The question for Li2S (antifluorite) is at which thickness of a film with (111) faces its ionisation energy reaches 5.31 eV, within 0.01 eV. I am answering it with HSE03 calculations in VASP 6.6.1. The starting point was a set of structures relaxed earlier with PBE. I have set up calculations at 6.6, 9.9, 13.2 and 16.5 Å only. Settings between these values are not possible.

My first calculation was at 16.5 Å. The result is 5.22 eV. First run: extreme setting, value too low. Remaining settings lie on one side. Run at 9.9 Å gives 5.26 eV.

The change was in the right direction but too small. At 6.6 Å, further along, the result is 5.31 eV. Since this is within the tolerance, no further runs were needed.